The aim is the biaxial strain in its plane at which GaIn3Se4 (single layer) has a minimum direct gap of 1.609 eV, to within 0.030 eV. Calculations use PBE in GPAW 26.7.0. The structures used here had earlier been relaxed with PBEsol. The available settings are 0, +1, +2 and +4 %. No other setting can be run.

Starting at 0 %, the result is 1.780 eV. The first run used the setting at one end of the range, and its result was too high. Only settings on one side remain, so the next run used +2 %, which gave 1.427 eV.

A straight line through the last two runs reaches the target at about +1.0 %. The nearest available setting, +1 %, gives 1.599 eV. This is within the tolerance. The search is complete after three runs.